Among 15 crystals that contain fluorine, one with a band gap of 7.701 eV, within 0.200 eV, was sought by calculating candidates in sequence with GPAW and SCAN. Earlier calculations provide the following values of the volume per atom for the candidates.

```
candidate         structure  volume per atom (Å³)
CsKPtF6               F-43m                17.526
CaF2               fluorite                13.316
K2SiF6                Fm-3m                14.262
Cs2SiF6               Fm-3m                19.391
KF                rock salt                18.393
RbF                P6_3/mmc                27.270
Li2ZrF6               P-31m                10.880
AgF               rock salt                14.841
Na3ScF6               Fm-3m                14.071
Na3InF6               Fm-3m                14.694
AlF3              ReO3 type                11.574
LiF               rock salt                 8.071
SrF2               fluorite                16.109
BaLiF3     cubic perovskite                12.591
Tl2SiF6               Fm-3m                16.838
```

Earlier results for crystals that contain fluorine show that those with a larger volume per atom mostly have a smaller band gap, and I used this to guide the choice. I began with K2SiF6, which gave 8.533 eV. The value was too high. SrF2 has a larger volume per atom (16.109 Å³) and gave 7.509 eV. Its value matches the target of 7.701 eV within the tolerance, so this is the crystal I was looking for.